Locating a prescribed Debye temperature within a set of crystals that contain scandium

We seek a crystal with a Debye temperature of 454.05 K, within 20.00 K, among 13 crystals that contain scandium. Each candidate is calculated in turn with SevenNet-l3i5, using SevenNet 0.13.0.

The table below lists the volume per atom for each candidate. These values come from earlier calculations.

| candidate | structure | volume per atom (Å³) |
|---|---|---|
| Sc2Ge3Te3Se3 | C2/m | 25.61 |
| LuScF6 | P2/m | 13.16 |
| ScAlSb2 | P4/mmm | 25.27 |
| ScAlGaInSe6 | R3 | 23.69 |
| YSc2In2N5 | P1 | 12.85 |
| La2YScBe4O10 | P1 | 11.05 |
| Sc5Al2As7 | C2/m | 20.15 |
| YSc2GaN4 | I4/mmm | 12.05 |
| ScZnInO4 | R3m | 13.09 |
| LuScTi2O7 | C2/m | 13.89 |
| ScGaIn2O6 | P-6m2 | 12.63 |
| YSc2InN4 | I-4m2 | 12.81 |
| MgSc3ZnAlO8 | R3m | 11.61 |

Earlier results for crystals that contain scandium show that the volume per atom and the Debye temperature mostly move in opposite directions. This trend guides the choice of candidates.

The search starts with LuScTi2O7, which gives 429.44 K. Since the result is too low, a candidate with a smaller volume per atom is chosen. ScZnInO4 has a volume per atom of 13.09 Å³ and gives 439.74 K. This crystal meets the target of 454.05 K within the tolerance. Two runs were needed in total.